Among 13 crystals that contain germanium, a crystal with a minimum direct gap of 0.83 eV, within 0.10 eV, is sought. Calculations with r2SCAN in the unnamed code are carried out for one candidate after another. Relaxation of the crystal structures had been carried out with r2SCAN+rVV10 in advance. Below, the mean atomic mass, already known for every candidate, is listed.

```
candidate          mean atomic mass (u)
HfTa2GeO8 (Pmm2)                     62
Ge2Sb4Te7Se (Cm)                    115
Ge2SeS (Pm)                          64
Ga2GeSb2S7 (P3m1)                    57
GeS (Pnma)                           52
GePS3 (Pc)                           40
Sc2GeSe4 (R3m)                       68
GeBi2Se4 (R3m)                      115
HfGeSn2O8 (Pmm2)                     51
GeSn3O4 (P4mm)                       62
HfTi2GeO8 (Pmm2)                     40
HfSi2GeO8 (Pmm2)                     36
Ge3Sn5O8 (Imm2)                      59
```

For crystals that contain germanium, earlier results indicate that the minimum direct gap mostly falls as the mean atomic mass rises. Candidates were therefore chosen on this basis. The first candidate is HfTi2GeO8, and its minimum direct gap comes out as 2.83 eV. Since the value is too high, a candidate with a higher mean atomic mass is chosen. Sc2GeSe4 (68 u) gives 0.91 eV. The target 0.83 eV is thereby met, so this crystal was taken as the one looked for.